A shear modulus of 93 GPa, to within 3 GPa, is the aim of a search among 13 crystals that contain aluminium. Candidates are calculated one at a time with PET-OMat-S in UPET.

Values of the formation energy, obtained in earlier calculations, are given for each candidate in the following table.

```
candidate          formation energy (eV/atom)
AlGaBP3 (P3m1)                        -0.2518
Al4AsP3 (Pm)                          -0.5880
Al4Ga4As3P5 (Cm)                      -0.4723
Al4As3N (Pmm2)                        -0.5258
AlInAsP (Pmn2_1)                      -0.3772
ScAl3Ga2N6 (P3m1)                     -1.1404
TiV3Al2C2 (P3m1)                      -0.5947
AlGa3In2N6 (Pm)                       -0.4103
AlCuBrN (R3m)                          0.0251
Al2BAsN4 (Pm)                         -0.5433
AlGa5Sb2As4 (P1)                      -0.2704
Al3GaH12 (R-3m)                        0.0371
LiAl2HgPd4 (R-3m)                     -0.6342
```

It is known from earlier results for crystals that contain aluminium that the shear modulus is mostly lower when the formation energy is higher. The search is directed accordingly.

For AlInAsP, taken first, the shear modulus is found to be 35 GPa.

Too low a value is obtained, so the search moves to a lower formation energy. For ScAl3Ga2N6, with -1.1404 eV/atom, the result is 92 GPa.

The crystal sought is thus found after two runs.